### Matching a desired density across crystals of space group Imm2

Calculations with UPET at the PET-OMat-S level were carried out candidate by candidate to find which of 14 crystals of space group Imm2 has a density of 3.37 g/cm³ within 0.30 g/cm³. The following table lists the mean atomic mass, already known, for each of the candidates.

| candidate | mean atomic mass (u) |
|---|---|
| ZrHfTiN3 | 59.9 |
| Sc2AlN3 | 26.5 |
| NbVP2 | 51.4 |
| SiGe3 | 61.5 |
| Ga2In3Sb3As2 | 99.9 |
| SiGeSn2 | 84.5 |
| GaIn2AsP2 | 72.7 |
| Mg2SiH2O5 | 15.9 |
| Ta5NbC2N4 | 89.8 |
| BaSrBi | 144.6 |
| Al3SbAs2 | 58.8 |
| AlGa2N3 | 34.7 |
| TaCo2Ru2Mo | 99.5 |
| Ga2In3AsP4 | 68.3 |

For crystals of space group Imm2, earlier results indicate that the density is mostly higher where the mean atomic mass is higher. We use this to guide the choice.

1. We began with GaIn2AsP2, whose density comes out as 4.73 g/cm³.
2. As the result is too high, Al3SbAs2 was taken next because of its lower mean atomic mass, 58.8 u, and it gives 3.81 g/cm³.
3. A linear estimate from the last two results places the target near a mean atomic mass of 52.2 u. The closest remaining candidate is NbVP2, with 51.4 u. It gives 5.78 g/cm³.
4. The result for NbVP2 runs counter to the rule of thumb and lies further from the target, so the mean atomic mass does not settle the matter by itself. With the result above the target, we turned to Sc2AlN3, whose mean atomic mass of 26.5 u is lower, and found 3.32 g/cm³.

The search therefore ends with this crystal, which is the one that was sought.